# Transverse speed of sound among crystals that contain zinc

Search among 9 crystals that contain zinc for a transverse speed of sound of 1.2 km/s, within 0.1 km/s. Each transverse speed of sound is calculated separately, with PET-OMAD-S in UPET. Below is the mean nearest-neighbour distance for each candidate, taken from earlier calculations.

```
candidate            mean nearest-neighbour distance (Å)
Zn2Cu4SiGeS8 (C2)                                 2.2303
Zn2CdHgSe2S2 (P3m1)                               2.4030
Zn5CdTe3Se3 (Cm)                                  2.5061
Zn3Te2Se (P3m1)                                   2.5335
MgZn4Hg3S8 (R3m)                                  2.3659
Zn2Cd2TeSe2S (P2)                                 2.4678
Zn2HgS3 (P3m1)                                    2.3489
Zn2TeSe (R-3m)                                    2.6974
ZnCdHg10Te12 (P1)                                 2.7243
```

Among crystals that contain zinc, earlier results link the two properties. When the mean nearest-neighbour distance is larger, the transverse speed of sound is mostly lower. The choice follows this.

The first candidate is MgZn4Hg3S8. Its transverse speed of sound comes out at 2.0 km/s. Since the result is too high, the next candidate has a larger mean nearest-neighbour distance. This is Zn2TeSe, with 2.6974 Å. Its result: 2.0 km/s. The result is above the target. So the next pick is ZnCdHg10Te12, with a larger mean nearest-neighbour distance of 2.7243 Å. It gives 1.2 km/s. The result is within the tolerance. The search ends with this crystal.